For TiSeS (single layer), the question is which share of Ti replaced by Zr brings the lattice parameter a to 3.75 Å, within 0.02 Å. This is answered by calculations with GFN1-xTB in tblite. Runs are limited to 0, 25, 50, 75 and 100 %, and no intermediate settings are available.

At 0 %, the starting point, the result is 3.50 Å. At the extreme setting used first, the value was too low. Settings on one side are therefore the only ones left, and 50 % was tried next. It gave 3.67 Å. A linear estimate from the last two results places the target near 74 %. We therefore run at 75 %, the closest available setting, and obtain 3.76 Å. With this, the target of 3.75 Å is met within the tolerance, and the search stops here.